Share of Al replaced by Y as a means to set the band gap of Al2O3 (R-3c)

The question is at which share of Al replaced by Y the band gap of Al2O3 (R-3c) reaches 8.152 eV, within 0.100 eV. Calculations with HSE06 in the unnamed code answer it. The structures used here come from an earlier relaxation with r2SCAN. Values can be obtained at 0, 25, 50, 75 and 100 %, but not in between.

A first run is made at 25 %. The result is 6.854 eV. This is below the target. A second run, at 75 %, is needed to find the direction. It gives 6.234 eV. Moving this way made the value worse. So 0 %, on the other side, is tried next. It gives 8.102 eV. This meets the target of 8.152 eV within the tolerance. The search is complete.

For reference, the runs are listed below in the order in which they were made.

| share replaced (%) | band gap (eV) |
|---|---|
| 25 | 6.854 |
| 75 | 6.234 |
| 0 | 8.102 |